Screening crystals of space group Pm for a given electronic permittivity

To find which of 13 crystals of space group Pm has an electronic permittivity of 5.7 within 0.2, we run r2SCAN calculations in the unnamed code, one candidate at a time. From earlier calculations, we have the following values of band gap for the candidates.

| candidate | band gap (eV) |
|---|---|
| ZrSi7C8 | 1.910 |
| Al5Ga3N8 | 3.781 |
| ScAlB2N4 | 2.625 |
| Cs4Sn4BrCl11 | 3.373 |
| Al2Cu2S3O | 1.068 |
| Ge5SnN8 | 2.057 |
| Mg4ClF7 | 5.136 |
| Si3Ge3N8 | 3.871 |
| Cs4Sn4Br5Cl7 | 3.231 |
| SiC3N4 | 1.773 |
| Ba4ClF7 | 6.717 |
| Zr2AsP3S12 | 1.698 |
| Mg4Te3Se | 2.706 |

Looking at earlier results for crystals of space group Pm, a larger band gap usually comes with a lower electronic permittivity. The search makes use of this. The search opens with Cs4Sn4BrCl11, and its electronic permittivity is 3.4. The value falls short, so we move to Al2Cu2S3O, with a smaller band gap of 1.068 eV, and obtain 6.8. A straight line through the last two results puts the target at a band gap of about 1.814 eV. Of the remaining candidates, SiC3N4 (1.773 eV) comes closest, and it gives 5.4. The last two results, joined by a straight line, suggest a band gap of about 1.622 eV. The closest remaining match is Zr2AsP3S12, with 1.698 eV, giving 5.8. That settles it: this is the crystal the search set out to find.